**Adjusting the biaxial strain in the (001) plane to obtain a given effective hole mass in CdPbS2O6 (Pm)**

To find the biaxial strain in the (001) plane for which the effective hole mass of CdPbS2O6 (Pm) is 1.58 mₑ (within 0.01 mₑ), I ran a series of revPBE calculations in SIESTA. Prior to these calculations, the crystal structures were relaxed with PBEsol. Only -0.75, 0, +0.75 and +1.5 % can be used as settings.

A first run at 0 % results in 1.61 mₑ. The value is too high. Since one run alone does not indicate the direction, I tried +0.75 % next and obtained 1.58 mₑ. This is within the tolerance of the target, so I stopped the search here.